## Searching crystals that contain germanium for a target mean nearest-neighbour distance

Calculations with GFN1-xTB in tblite are run on one candidate at a time to find which of 12 crystals that contain germanium has a mean nearest-neighbour distance of 1.7775 Å, within 0.0300 Å.

The table below gives the mean atomic mass of each candidate, which was already known before the search began.

| candidate | mean atomic mass (u) |
|---|---|
| SiGe3 (P-4m2) | 61.5 |
| GeSnC14 (P-42m) | 22.5 |
| GeSn (zinc blende) | 95.7 |
| Ge5Sn3 (P3m1) | 89.9 |
| Ge3SnC4 (P3m1) | 48.1 |
| Si4Ge2SnC3 (I-4m2) | 41.2 |
| SiGe (Pnma) | 50.4 |
| Si2Ge11Sn3 (Pm) | 75.7 |
| Ge7Sn (Amm2) | 78.4 |
| GeC11 (P-6m2) | 17.1 |
| Si3Ge5Sn2 (I-4m2) | 68.5 |
| HfSi4GeN8 (Pm) | 34.0 |

Among crystals that contain germanium, earlier results indicate that a higher mean atomic mass mostly goes with a larger mean nearest-neighbour distance, so the search was steered by the mean atomic mass of each candidate.

Calculating Ge7Sn first yields a mean nearest-neighbour distance of 2.5034 Å. That result is too high, so the next candidate is a crystal with a lower mean atomic mass: GeSnC14, whose mean atomic mass is 22.5 u. It gives 1.6563 Å. From a straight line through the previous two points, the target should correspond to a mean atomic mass of about 30.5 u. The candidate nearest to this is HfSi4GeN8, with 34.0 u, which gives 1.7742 Å. This crystal is therefore the one the search was looking for, found after three runs.